There are 11 crystals that contain molybdenum. We need one with a volume per atom of 17.461 Å³ within 0.300 Å³. Each candidate is run separately with PBE+D3(BJ) in GPAW. The table lists the known mean atomic mass of each candidate.

```
candidate    structure  mean atomic mass (u)
YMoSe3            P3m1                 84.35
TiMoTe4         P2_1/m                109.04
Li2Mo6P3Cl3         Pm                 56.35
ReMoS4              Cm                 68.40
VWMo2Se8         P-6m2                 88.20
Mo2Sn2SeS7        P3m1                 61.06
W3MoSe6S2         P3m1                 98.78
NbMo3S8          P-6m2                 53.10
W3MoSe12            P4                 99.70
V2Mo2SeS7         P3m1                 49.76
W2MoSe2S4           Cm                 83.31
```

In earlier results for crystals that contain molybdenum, mean atomic mass and volume per atom mostly rise together. A higher mean atomic mass points to a larger volume per atom. The next candidate is picked on that basis.

1. First candidate: YMoSe3. Its volume per atom is 25.586 Å³.
2. Above target. Next candidate: V2Mo2SeS7, whose mean atomic mass is lower at 49.76 u. Result: 17.230 Å³.

This is the crystal that was looked for. The search ends after two runs.